Here, 11 crystals of space group R3m are candidates, and the task is to find one whose elastic constant C12 is 35.6 GPa, within 2.0 GPa. Elastic constant C12 is calculated for each in turn with LDA in CP2K. For the candidates, earlier calculations provide the mean nearest-neighbour distance listed here.

```
candidate,mean nearest-neighbour distance (Å)
In2GeTe3S,2.79
MgSnN2,2.02
AlBP2,2.06
SiSnSb2,2.63
Cd2TeS,2.58
GaBP2,2.06
Si6SnC,2.14
InBP2,2.11
AlAsPN,2.06
GeAs2Te3S,2.74
SiGe9,2.40
```

In earlier results for crystals of space group R3m, crystals with a larger mean nearest-neighbour distance mostly show a lower elastic constant C12, and the candidates are chosen accordingly.

The first candidate is AlAsPN, with an elastic constant C12 of 122.6 GPa. Too high. Next comes In2GeTe3S, whose mean nearest-neighbour distance is larger at 2.79 Å, and it gives 35.0 GPa. This matches the target of 35.6 GPa within the tolerance, and after two runs the crystal sought has been found.